Find one of 11 crystals of space group I4/mmm whose maximum zone-centre phonon frequency without LO shift is 376 cm⁻¹, within 40 cm⁻¹. You compute the candidates one after another using PBE in the unnamed plane-wave code.

The table below lists the mean nearest-neighbour distance of each candidate, taken from earlier calculations.

<table>
<tr><th>candidate</th><th>mean nearest-neighbour distance (Å)</th></tr>
<tr><td>Sr4TaNbAl2O12</td><td>2.0999</td></tr>
<tr><td>GdPd2P2</td><td>2.5021</td></tr>
<tr><td>In4Ni</td><td>2.9397</td></tr>
<tr><td>Pt2BC2</td><td>1.7305</td></tr>
<tr><td>Na4LiH5</td><td>2.2442</td></tr>
<tr><td>CsAgO</td><td>2.3929</td></tr>
<tr><td>Y2ScGaN4</td><td>2.3202</td></tr>
<tr><td>Ca2ZnN2</td><td>2.0621</td></tr>
<tr><td>BaMnBiAs</td><td>2.9619</td></tr>
<tr><td>LaPd2P2</td><td>2.5522</td></tr>
<tr><td>YScPb</td><td>3.1453</td></tr>
</table>

Earlier results for crystals of space group I4/mmm show that a larger mean nearest-neighbour distance mostly goes with a lower maximum zone-centre phonon frequency without LO shift. We use this to choose the next candidate. You start with In4Ni, which gives 135 cm⁻¹. The result lies below the target. You move to a smaller mean nearest-neighbour distance and pick GdPd2P2 (2.5021 Å), which yields 435 cm⁻¹. The last two points suggest, on a straight line, a mean nearest-neighbour distance of roughly 2.5882 Å. Among the remaining crystals LaPd2P2 is closest, at 2.5522 Å. Its result is 372 cm⁻¹. That matches the target of 376 cm⁻¹, and the search ends after three runs.